**Matching a desired effective hole mass within crystals that contain bismuth**

This search goes through 10 crystals that contain bismuth to find an effective hole mass of 1.656 mₑ within 0.070 mₑ. The calculations use r2SCAN in VASP, one candidate at a time. The geometries used here come from an earlier relaxation with PBEsol.

We list the minimum direct gap of the candidates in the table below. The values are taken from earlier calculations.

| candidate | minimum direct gap (eV) |
|---|---|
| Ga2BiN3 (Cm) | 1.0 |
| ZnGeBi2O6 (R3) | 3.7 |
| Ge2Bi2Te4Se (Cm) | 0.5 |
| Rb2KBiF6 (Fm-3m) | 5.4 |
| Al4GaBi3O12 (R3) | 3.1 |
| Bi4PBrO4 (C2/m) | 0.6 |
| Cs3Bi7Se12 (Cm) | 0.9 |
| TiRuBi2O6 (R3) | 0.9 |
| Sc2BiBrO4 (P4/mmm) | 2.7 |
| ZnSiBi2O6 (R3) | 3.5 |

Earlier results for crystals that contain bismuth show that those with a larger minimum direct gap mostly have a larger effective hole mass. This guides the choice among the candidates.

The first calculation, for Al4GaBi3O12, gives 2.708 mₑ. Too high a result calls for a smaller minimum direct gap. The candidate TiRuBi2O6, at 0.9 eV, gives 1.648 mₑ. The crystal therefore meets the target. No further candidates were examined.